The question here is at which strain along [010] under uniaxial stress the volume per atom of TaCrTe4 (P2/m) reaches 26.50 Å³, within 0.01 Å³, and calculations with rev-vdW-DF2 in VASP are used to answer it. At our disposal are runs at the settings -2, -1, 0, +1 and +2 % and at no others, and it is within this set that the answer has to be found.

We begin at +1 %, where the calculation gives 26.63 Å³. It is known that stretching a crystal usually gives it more volume. With the current value too high, this fixes the side on which the search must continue, and the run with 0 % returned 26.59 Å³. A straight line through the last two runs reaches the target at about -2.3 %. The nearest available setting is -2 %, which gives 26.50 Å³. This meets the target 26.50 Å³ within the tolerance, which concludes the search after three runs.